Which of these 9 crystals of space group Imm2 has a minimum direct gap of 0.849 eV, within 0.020 eV? The minimum direct gap is calculated with LDA in GPAW, one candidate at a time. For the structures, we relied on a prior relaxation with PBE. For each candidate, the mean atomic mass is already available:

```
candidate   mean atomic mass (u)
Zr3Sn3N8                    53.0
Al3Ga2As5                   59.5
Sr6SiGeO2                   65.8
Si2SnC3                     35.2
ZnCd2S3                     64.4
Al2Ga2InP5                  46.3
Zr3Si3N8                    33.6
Zn4CdSe4S                   72.2
Mg3Zn5O8                    33.0
```

The choice is guided by earlier results for crystals of space group Imm2, where the minimum direct gap is mostly smaller when the mean atomic mass is higher.

Starting with Mg3Zn5O8, we get 1.570 eV.

Since that is too high, we pick Al3Ga2As5, whose mean atomic mass is higher at 59.5 u. Its result is 0.905 eV.

A straight line through the last two results puts the target at a mean atomic mass of about 61.7 u. Of the crystals left, ZnCd2S3 comes nearest (64.4 u) and gives 0.982 eV.

The rule of thumb fails for ZnCd2S3, whose result is further from the target. So the mean atomic mass alone isn't enough, and the search continues. Since that is too high, we pick Zn4CdSe4S, whose mean atomic mass is higher at 72.2 u. Its result is 0.838 eV.

That fits, so the search stops with this crystal.